# On the share of In replaced by Al required for a given band gap of Ga2In3As2P3 (Cm)

This problem asks for the share of In replaced by Al that brings the band gap of Ga2In3As2P3 (Cm) to 0.4 eV, within 0.1 eV. Each run is an LDA calculation in GPAW. The structures entering these calculations were taken from an earlier relaxation with PBE. A run may be performed at each of the settings 0, 33.3, 66.7 and 100 %, but at no other setting.

The search begins at 0 %, where the result is 0.0 eV. The first run, at the extreme setting, gave a value that was too low, which leaves only one direction open. The run at 66.7 % comes next and yields 0.9 eV. Drawing a straight line through the last two points puts the target near 30 %. The next run is therefore made at 33.3 %, the nearest available setting, and gives 0.5 eV. This is within the tolerance, and the search ends here.